## Search over strain along [0001] under uniaxial stress for a target volume per atom in Hf3TaTeSe7 (P3m1)

Which strain along [0001] under uniaxial stress gives Hf3TaTeSe7 (P3m1) a volume per atom of 25.303 Å³, within 0.060 Å³? Runs with rVV10 in the unnamed code are used to find it. Runs are available only at -3, -1.5, 0, +1.5 and +3 %.

The search starts at -3 %. The result is 25.068 Å³. So far the result is too low. Because stretching a crystal usually gives it more volume, the search moved to -1.5 %. That run gave 25.337 Å³. The target of 25.303 Å³ is reached within the tolerance. The search ends here after two runs.